**Finding a crystal with a given maximum zone-centre phonon frequency without LO shift among crystals that contain aluminium**

This study searches among 10 crystals that contain aluminium for one with a maximum zone-centre phonon frequency without LO shift of 201 cm⁻¹, to within 20 cm⁻¹, calculating candidates one by one with MACE-MPA-0 in MACE. The table below gives the volume per atom of each candidate, taken from earlier calculations.

| candidate | structure | volume per atom (Å³) |
|---|---|---|
| LuYAl2O6 | I-42m | 10.113 |
| Nb4AlGa3 | Pmmm | 16.691 |
| Al5CoRu4 | P4/mmm | 13.245 |
| AlIr3 | Cu3Au type | 14.445 |
| Lu2MgAl | Heusler | 23.578 |
| VAl2 | P6/mmm | 14.585 |
| LiAlGe | half-Heusler | 17.945 |
| Mn2AlGa2 | Cmmm | 14.207 |
| LaYAl2O6 | Imm2 | 10.844 |
| Zr4Al2CO | P-3m1 | 16.793 |

Previous work on crystals that contain aluminium indicates that a larger volume per atom usually accompanies a lower maximum zone-centre phonon frequency without LO shift. This relation helps decide which candidate to try next.

We begin with Al5CoRu4, for which the calculation gives 331 cm⁻¹. The value is above the target. The next candidate therefore has a larger volume per atom: Nb4AlGa3, at 16.691 Å³, gives 274 cm⁻¹. To bring the value down toward the target, we move to a larger volume per atom with Zr4Al2CO, whose volume per atom is 16.793 Å³. Its result is 488 cm⁻¹. Against the rule of thumb, Zr4Al2CO gave a value further from the target. The volume per atom alone does not decide the outcome, and the search goes on. As the result exceeds the target, we turn to a crystal with a larger volume per atom, namely Lu2MgAl (23.578 Å³), which yields 193 cm⁻¹. That value is close enough to the target of 201 cm⁻¹, so this crystal is the one sought.